The question here is which biaxial strain in the (110) plane brings the mean nearest-neighbour distance of MnIr (P4/mmm) to 2.636 Å, within 0.001 Å. I ran PBE in VASP 6.6.1 to find it. The available runs cover -2.4, -1.2, 0, +1.2 and +2.4 % and nothing in between.

Starting at 0 %, I obtain 2.632 Å. With the value too low, I used what is known from physics: stretching a crystal usually moves its atoms apart. That pointed me to +1.2 %, and the run gave 2.635 Å. That meets the target: at +1.2 % the value is 2.635 Å, reached after two runs.